Our question: among 12 crystals that contain nickel, which one has a density of 3.917 g/cm³, to within 0.200 g/cm³? Each candidate is calculated separately with PET-MAD-S 1.6 in UPET. Here is the mean atomic mass of each candidate, known before the search begins.

| candidate | structure | mean atomic mass (u) |
|---|---|---|
| Co2Ni2As3P | Pmm2 | 61.37 |
| Ni5Pt2IrSi8 | Pm | 68.78 |
| Nb2VNi | Ama2 | 73.86 |
| Ni3PtSi4 | Pmc2_1 | 60.44 |
| NiCu2O3 | P4_2/mmc | 38.96 |
| CoNiRuGe6 | P3m1 | 72.72 |
| HfNiIr2Si4 | Pm | 91.75 |
| CoNi3Si8 | Cmmm | 38.31 |
| Al10NiMo | P312 | 35.37 |
| NiSi | P2_13 | 43.39 |
| AlNiCu2 | F-43m | 53.19 |
| Ni3Sn2Te2 | R-3m | 95.53 |

Earlier results for crystals that contain nickel show that those with a higher mean atomic mass mostly have a higher density. We can use this to guide our choice.

Starting with CoNiRuGe6, we get a density of 7.817 g/cm³.

To bring the value down toward the target, we try Al10NiMo, with a lower mean atomic mass of 35.37 u. The result is 3.980 g/cm³.

This is within the tolerance of the target, so this crystal is the one we were looking for.